I searched for the share of Se replaced by S that gives Sc2Ge2Se5 (P-3m1) a volume per atom of 20.7 Å³, accepting a deviation of 0.1 Å³. All runs used rev-vdW-DF2 with VASP. Please keep in mind that only 0, 40, 60, 80 and 100 % can be computed. Intermediate settings are not accessible.

At 40 %, the calculation gives 22.2 Å³. The value is above the target. Since one point does not indicate the direction, I tried 60 % next, which gave 21.7 Å³. A straight line through the last two runs reaches the target at about 100 %. The nearest available setting is 100 %, which gave 20.7 Å³. That is close enough to the target of 20.7 Å³, and the search concludes after three runs.